The question is which of 12 crystals of space group P-3m1 reaches a band gap of 3.6 eV within 0.2 eV. Each candidate gets its own HSE06 calculation in VASP. The geometries come from an earlier relaxation with PBE+D3(BJ). The candidates and their mean atomic masses, which are already known:

| candidate | mean atomic mass (u) |
|---|---|
| BiSe | 144 |
| Mg3H4Se5 | 39 |
| WMoSe2S2 | 84 |
| HfSnTe4 | 135 |
| Li2MgO2 | 14 |
| Hf3Se2S4 | 91 |
| CdI2 | 122 |
| ZrSnS4 | 56 |
| ZrPt2Se6 | 106 |
| HfSnS4 | 71 |
| PtSnS4 | 74 |
| ZrTe2O8 | 43 |

In earlier results for crystals of space group P-3m1, the mean atomic mass and the band gap mostly move in opposite directions, with a higher mean atomic mass usually meaning a smaller band gap. This guides my choice.

Starting with HfSnTe4, I obtain a band gap of 0.0 eV. The result is too low. Next is HfSnS4, whose mean atomic mass is lower at 71 u, and it gives 1.7 eV. The value falls short, so the next candidate is Mg3H4Se5, with the lower mean atomic mass of 39 u. I get 3.5 eV. I stopped here, since this crystal fits the target of 3.6 eV.